Which of the crystals that contain nitrogen has the wanted band gap

Which of 14 crystals that contain nitrogen has a band gap of 1.640 eV, within 0.200 eV? We calculate the band gap for one candidate at a time, using TASK in GPAW. Before these calculations, each structure had been relaxed with PBEsol.

Each candidate comes with a known mean atomic mass, as listed here.

```
candidate    structure  mean atomic mass (u)
Al2InN3             Cc                    35
Si3N4           P6_3/m                    20
InAlN2            P3m1                    42
Ga2InN3          I-4m2                    49
AlIn2N3           P3m1                    50
GaN        zinc blende                    42
AlGa2N3             Cc                    35
PtAsN            P2_13                    95
Sc2GaN3          P-3m1                    34
Al3BN4          P6_3mc                    18
Ge5SnN8            I-4                    42
HfSi5N8            I-4                    31
BN            wurtzite                    12
CaHfN2        I4_1/amd                    62
```

In earlier results for crystals that contain nitrogen, crystals with a higher mean atomic mass mostly show a smaller band gap. The choice of candidate follows this trend.

The first candidate is HfSi5N8, which gives 4.790 eV. Too high. To bring the value down, we move to a higher mean atomic mass. The next candidate is CaHfN2 with 62 u, and it gives 0.961 eV. Following the straight line through the last two results leads to a mean atomic mass near 57 u. The best match left is AlIn2N3, at 50 u. Its value is 1.153 eV. The value is below the target. We therefore choose InAlN2, which has a lower mean atomic mass of 42 u, and obtain 1.924 eV. That is too high, so next we pick a crystal with a higher mean atomic mass: Ga2InN3, at 49 u. It gives 1.596 eV. Ga2InN3 meets the target with 1.596 eV. The search ends after five runs.